To find the biaxial strain in the (10-10) plane that brings the density of AlGaIn2O6 (R3) to 6.12 g/cm³ (within 0.02 g/cm³), I ran a series of PBEsol calculations in the unnamed plane-wave code. The only settings I can do runs at are 0, +1.5, +3 and +4.5 %.

At +1.5 % the first calculation gives 6.34 g/cm³. The result so far is too high, and stretching a crystal usually lowers its density. That points to +3 %, and the run there gave 6.23 g/cm³. The straight line through the last two results hits the target around +4.5 %. The closest setting is +4.5 %, and that gives 6.12 g/cm³. That meets the target within the tolerance, after three runs.